# Finding the biaxial strain in the (10-10) plane that gives AlN (P6_3/mmc) a chosen in-plane stress

The question now is at which biaxial strain in the (10-10) plane the in-plane stress of AlN (P6_3/mmc) reaches −4.450 GPa, to within 0.500 GPa. I answer it with PBE calculations in the unnamed code. My calculations are limited to the following settings: -1.5, -0.75, +0.75 and +1.5 %.

The first run, at −0.75 %, gives −2.329 GPa.

The current result is too high. I use the fact that more stretching needs more tensile stress, so −1.5 % is the natural next step. It gives −4.752 GPa.

That is within the tolerance, so I stop here.

Interpolated between the runs, the setting for exactly −4.450 GPa comes to about −1.407 %.